## A worked search: ionisation energy across films with (0001) faces

This example shows how to search 11 films with (0001) faces for an ionisation energy of 9.678 eV, to within 0.200 eV, by calculating the ionisation energy of one candidate at a time with HSE06@PBE in GPAW. Before these calculations, the crystal structures were relaxed with a different method, PBE. Here is the band gap of each candidate, as found in earlier calculations.

\begin{tabular}{lrrr}
\hline
candidate & crystal structure & film & band gap (eV) \\
\hline
K3P(0001) & P6\_3/mmc & 20.3 Å & 0.802 \\
Rh2O3(0001) & R-3c & 9.3 Å & 1.646 \\
CaMg2Sb2(0001) & P-3m1 & 7.6 Å & 2.229 \\
In2O3(0001) & R-3c & 12.3 Å & 2.591 \\
Ga3InO6(0001) & – & 9 Å, In at the surface & 3.256 \\
Si15P2N18(0001) & – & 7 Å, P at the surface & 2.764 \\
Rh4Ir2S9(0001) & – & 8 Å, Ir at the surface & 0.536 \\
Al5In2N7(0001) & – & 15 Å, In at the surface & 1.050 \\
Ge3N4(0001) & – & 8 Å, N at the surface & 1.864 \\
Al2Rh4S9(0001) & – & 8 Å, Al at the surface & 1.920 \\
SiO2(0001) & P3\_221 & 5.5 Å & 5.310 \\
\hline
\end{tabular}

We can use earlier results for films with (0001) faces here: those with a larger band gap mostly have a higher ionisation energy, so this guides the choice.

The search starts with CaMg2Sb2(0001), for which we obtain 4.374 eV.

The result is below the target, so the next candidate should have a larger band gap. We choose SiO2(0001), with 5.310 eV, and get 9.669 eV.

The result is near enough to 9.678 eV, and this crystal is the one we wanted.